To locate the pressure giving a minimum direct gap of 1.771 eV (within 0.006 eV) for MgGe2PbN4 (Cm), a series of rSCAN calculations was run in VASP. These calculations were performed on structures previously relaxed with PBE. The grid of settings comprised 0, 2.5, 5, 7.5 and 10 GPa only.

A first calculation was made at 5 GPa and gave 1.697 eV. The result fell short of the target. With only one point available, the direction of change was unknown, and a further run at 10 GPa gave 1.659 eV. As the last step had increased the distance to the target, the next run was made at 2.5 GPa instead, with the result 1.733 eV. A linear estimate from the last two runs placed the target near -1.4 GPa, so the next run was made at 0 GPa, the closest available setting. It gave 1.772 eV. This agreed with the target of 1.771 eV within the tolerance, and no more runs were needed after four runs.